**Choosing the biaxial strain in the (10-10) plane that gives PdSb (NiAs type) a wanted maximum zone-centre phonon frequency without LO shift**

For PdSb (NiAs type), where does the maximum zone-centre phonon frequency without LO shift hit 158.9 cm⁻¹, to within 2.0 cm⁻¹, as we vary the biaxial strain in the (10-10) plane? We find out with PBE in VASP 6.6.1. What we have to work with is a fixed set of settings, namely 0, +1.5, +3 and +4.5 %.

Beginning at 0 %, the result is 186.8 cm⁻¹. The first run lay at the limit of the available settings, and its value is too high. Of the settings left, +1.5 % is taken next. The result is 172.1 cm⁻¹. From the last two runs, a straight line suggests about +2.8 %. So +3 % is next, being the nearest we have, and it comes out at 159.1 cm⁻¹. That is close enough, and with three runs made the search is finished.